Matching an electron affinity within films with (010) faces that contain bromine

We search 8 films with (010) faces that contain bromine for an electron affinity of 5.200 eV within 0.080 eV, running PBE in VASP for one candidate after another.

Earlier calculations give the following values of band gap for the candidates.

| candidate | crystal structure | film | band gap (eV) |
|---|---|---|---|
| CsPbBr3(010) | Pnma | 9.3 Å | 3.29 |
| KScBr4(010) | Cmmm | 15.9 Å | 2.25 |
| Ca2BrF3(010) | – | 8 Å, Br at the surface | 2.41 |
| RbAuBr3(010) | C2/m | 7.5 Å | 1.24 |
| LaSeBr(010) | Pnma | 4.5 Å | 2.77 |
| CuTe2Br(010) | P2_1/c | 12.0 Å | 0.22 |
| LiAg3Br4(010) | C2/m | 6.1 Å | 1.38 |
| Li2AgBr3(010) | C2/m | 18.0 Å | 2.45 |

Among films with (010) faces that contain bromine, a larger band gap has mostly gone with a smaller electron affinity in earlier results. The search uses this to pick candidates.

First, LiAg3Br4(010) is calculated, giving an electron affinity of 4.170 eV.

The value falls short. CuTe2Br(010), with a smaller band gap of 0.22 eV, is tried next and gives 5.246 eV.

This crystal matches the target of 5.200 eV, and the search ends after two runs.